Among 13 crystals of space group Pmm2, we look for one whose longitudinal speed of sound is 8.01 km/s, give or take 0.10 km/s, using PET-OMAD-S in UPET 0.3.1 to calculate one candidate after another.

The following table lists the mean nearest-neighbour distance of the candidates, known from earlier calculations.

```
candidate,mean nearest-neighbour distance (Å)
TaMoC2,2.202
GaInSbN,2.208
HfTi3C2N2,2.137
TaNbSiGe,2.629
Nb2AsP,2.551
TaNbW2C2N2,2.194
AlGaBiAs,2.554
Ag5PdSn2,2.840
Ta3VW2N6,2.158
TaNb3Bi4,2.846
TiCu6Mo,2.518
HfNb2MoAs4,2.601
In3AgSbAsSe2,2.649
```

The search is guided by earlier results for crystals of space group Pmm2, in which a larger mean nearest-neighbour distance usually came with a lower longitudinal speed of sound. First up is TaMoC2, which gives 6.69 km/s. Since the result is too low, the search turns to HfTi3C2N2, whose mean nearest-neighbour distance is smaller at 2.137 Å. Its result is 8.00 km/s. This is the crystal the search was looking for, found after two runs.